**Search over biaxial strain in the (100) plane for a given volume per atom of CeCu2SiGe (I4mm)**

The aim is to find the biaxial strain in the (100) plane at which the volume per atom of CeCu2SiGe (I4mm) reaches 16.752 Å³, within 0.040 Å³. This is determined from PET-OMat-S calculations in UPET. No runs can be made at settings other than -1.6, -0.8, 0, +0.8 and +1.6 %.

The initial run is at 0 %. It gives 16.955 Å³. So far the result is too high. It is known that stretching a crystal usually gives it more volume. This points to -1.6 % as the next setting, and it gives 16.586 Å³. The last two runs define a straight line that meets the target at about -0.88 %. Running at the nearest available setting, -0.8 %, gives 16.772 Å³. This run is within the tolerance. No further settings are tried.

For reference, all runs are tabulated below in the order of execution.

```
strain (%)  volume per atom (Å³)
0                         16.955
-1.6                      16.586
-0.8                      16.772
```